My aim was to find a crystal among 14 crystals of space group I4/mmm with a density of 7.97 g/cm³, allowing a deviation of 0.30 g/cm³. Each candidate was calculated separately with LDA in SIESTA 5.4.2.

The candidates and their known mean atomic mass are given in the following table.

```
candidate      mean atomic mass (u)
Hf2MoSi6                      69.05
Zr2Ag                         96.77
Mg2Bi                         85.86
Al7Ni                         30.95
Nb4CN2                        58.81
Sc2InN3                       41.13
Sr2MgCu2Bi2O8                 58.17
InSe                          96.90
Mg2CdPbF8                     43.35
Al                            26.98
InAuSn                       143.50
Hf3C2N                        95.58
CsRe2P2                      113.46
Al2Os                         81.40
```

Among crystals of space group I4/mmm, a higher mean atomic mass mostly goes with a higher density, according to earlier results. This helped me decide which candidate to try. The first candidate I calculated was CsRe2P2, and its density came out as 8.88 g/cm³. The value was too high. I therefore picked Zr2Ag, with a lower mean atomic mass of 96.77 u, and got 8.07 g/cm³. This crystal matches the target of 7.97 g/cm³ within the tolerance, which ended my search.